**Selecting a crystal by band gap among crystals that contain zinc**

PBE calculations in GPAW are run one candidate at a time to find which of 11 crystals that contain zinc has a band gap of 6.01 eV, within 0.10 eV. Structures used here come from an earlier relaxation with r2SCAN. Each candidate's mean atomic mass is known beforehand and shown in the table below.

| candidate | mean atomic mass (u) |
|---|---|
| ZnSiP2 (I-42d) | 39 |
| ZnHgTeS (P3m1) | 106 |
| MgZr2ZnO6 (Cm) | 37 |
| MgZnGe2O6 (Cm) | 33 |
| ZnGeAs2 (R3m) | 72 |
| ZnIn2Te3Se (Cm) | 108 |
| ZnBe2F6 (C222) | 22 |
| Zn3CdTe4 (Pm-3m) | 102 |
| Mg3Zn2CdTe6 (P31m) | 90 |
| ZnSe (zinc blende) | 72 |
| Mg3ZnSeS3 (Cm) | 39 |

Earlier results for crystals that contain zinc show that those with a higher mean atomic mass mostly have a smaller band gap, and this guides the choice.

1. The search begins with MgZr2ZnO6, which gives 2.79 eV.
2. ZnBe2F6 follows, as its mean atomic mass of 22 u is lower and the last result was too low. The result is 5.96 eV.

Here the result falls within the tolerance, identifying this crystal as the one looked for.